Searching crystals of space group Fm-3m that contain fluorine for a wanted minimum direct gap

Here is the question. Which of these 13 crystals of space group Fm-3m that contain fluorine has a minimum direct gap of 6.86 eV, within 0.30 eV? We calculate the minimum direct gap one candidate at a time, with HSE06 in VASP. The structures were relaxed beforehand. That was done with PBEsol. We do know the mean atomic mass of every candidate. The table lists it:

| candidate | mean atomic mass (u) |
|---|---|
| Cs2NaBiF6 | 61.2 |
| Na6S2ClO8F | 21.4 |
| Cs2AgBiF6 | 69.7 |
| Cs2CdPbF6 | 69.9 |
| NaPF6 | 21.0 |
| K2NaRhF6 | 31.8 |
| Cs2InBiF6 | 70.4 |
| K2NaAlF6 | 24.2 |
| Cs2InAgF6 | 60.2 |
| Rb2AlAuF6 | 50.9 |
| Cs2CuBiF6 | 65.2 |
| Cs2AlAgF6 | 51.5 |
| Rb2NiF6 | 38.2 |

Among crystals of space group Fm-3m that contain fluorine, earlier results link the two properties. A higher mean atomic mass mostly comes with a smaller minimum direct gap. That guides the next choice.

We start with K2NaRhF6. The result is 4.55 eV. That is too low. So we want a crystal whose mean atomic mass is lower. We take Na6S2ClO8F, with a mean atomic mass of 21.4 u. It gives 6.69 eV. This meets 6.86 eV within the tolerance. So the search has found its crystal.